Which of 14 crystals of two elements has a density of 10.7 g/cm³, to within 0.3 g/cm³? The density is obtained candidate by candidate from LDA calculations in SIESTA.

The table below lists the candidates together with their known mean atomic mass.

| candidate | mean atomic mass (u) |
|---|---|
| SiSn (zinc blende) | 73.4 |
| SnC (rock salt) | 65.4 |
| Ga2Pt (antifluorite) | 111.5 |
| BAs (P6_3/mmc) | 42.9 |
| YS (rock salt) | 60.5 |
| BS (P-3m1) | 21.4 |
| YCu5 (P6/mmm) | 67.8 |
| Cu2Sn (cubic Laves) | 81.9 |
| MgTe (rock salt) | 76.0 |
| HfC (zinc blende) | 95.3 |
| Ta2O5 (Cmmm) | 63.1 |
| MnZn (CsCl type) | 60.2 |
| MoN2 (P6_3/mmc) | 41.3 |
| Au4Pt (Im-3m) | 196.6 |

The choice of candidates rests on a trend seen in earlier results for crystals of two elements, where a higher mean atomic mass mostly comes with a higher density.

1. MnZn is taken first and gives 8.3 g/cm³.
2. The value lies below the target. The search therefore moves to HfC, with a higher mean atomic mass of 95.3 u, and obtains 10.4 g/cm³.

With its result inside the tolerance, this crystal is the one sought, and no further candidates are examined.